**Setting the minimum direct gap of LaGa2BiO6 (P4/mmm) by adjusting the pressure**

I ask at which pressure the minimum direct gap of LaGa2BiO6 (P4/mmm) reaches 2.66 eV, within 0.01 eV, and answer this with PBEsol calculations in VASP. The geometries come from an earlier relaxation with PBE, not from the method used for the properties. For this question I was limited to 0, 2.5, 5 and 10 GPa.

My first run, at 5 GPa, gives 2.79 eV.

The value lies above the target. With only one point I cannot tell the direction, so I try 0 GPa next and obtain 2.66 eV.

The result agrees with 2.66 eV within the tolerance, which concluded the search. In total I made two runs.